### CaBe2CS (P3m1): finding the biaxial strain in the (0001) plane that gives a chosen minimum direct gap

At what biaxial strain in the (0001) plane does the minimum direct gap of CaBe2CS (P3m1) reach 2.45 eV, within 0.01 eV? Calculations with PBE in Quantum ESPRESSO answer this question. Calculations can be run only at the settings 0, +1.2, +2.4 and +3.6 %.

A first calculation at 0 % gives 2.18 eV. With the first run at the edge of the range and its value too low, one side of the range is closed. The next run is at +1.2 %. Its value is 2.36 eV. The target is still ahead. The next setting, +2.4 %, gives 2.43 eV. A further step in the same direction is needed. The run at +3.6 % gives 2.45 eV. The result falls within the tolerance around the target. The search is complete after four runs.